**Strain along [010] under uniaxial stress as a control parameter for the band gap of AlIn2Se3 (P1)**

At which strain along [010] under uniaxial stress does the band gap of AlIn2Se3 (P1) reach 0.723 eV, within 0.010 eV? This section answers the question with PBEsol+D3 calculations in GPAW 26.7.0. Structural relaxation preceded these calculations and was performed with HSE06+D3. Calculations are available only at 0, +1.2, +2.4 and +3.6 %.

A first calculation at 0 % yields 0.910 eV. A value that is too high at the extreme setting of the range leaves only one direction open. The search continued with +1.2 % and obtained 0.817 eV.

From a linear estimate through the last two points, the target lies at about +2.4 %. The next run therefore uses +2.4 % and gives 0.722 eV. The value falls within the tolerance, which ends the search after three runs.